At which biaxial strain in the (100) plane does the strain normal to the plane of ReW (Cmmm) come to 2.10 %, within 0.20 %? I answered this with calculations using r2SCAN in GPAW. Only -2, -1, +1 and +2 % can be used as settings.

A first run at +1 % results in -1.02 %.
I found the value to be too low. As a crystal that is stretched in a plane usually gets thinner across it, the next setting to try was -1 %, and it gave 1.03 %.
Drawing a straight line through the two most recent results puts the target at roughly -2.0 %. The nearest setting I can use is -2 %. It gives 2.12 %.
That is close enough to the target of 2.10 %, and no further runs were needed.